### Finding the strain along a shortest lattice vector under uniaxial stress that gives GeSn3S8 (single layer) the wanted band gap

At which strain along a shortest lattice vector under uniaxial stress does the band gap of GeSn3S8 (single layer) reach 1.519 eV, within 0.003 eV? I answer this question with r2SCAN calculations in VASP 6.6.1. For this question, I am limited to 0, +1, +2 and +3 %.

The first run, at 0 %, gives 1.528 eV. My first run used a setting at the end of the range, and its value came out too high. Only settings on one side remain, so I try +2 % next, which gives 1.488 eV. Since the results at 0 % and +2 % fall on either side of the target, I go to +1 %, between the two, and obtain 1.521 eV. This is within the tolerance, so the search ends here.

For reference, here are all the runs from this section, in the order I carried them out.

```
strain (%)  band gap (eV)
0                   1.528
2                   1.488
1                   1.521
```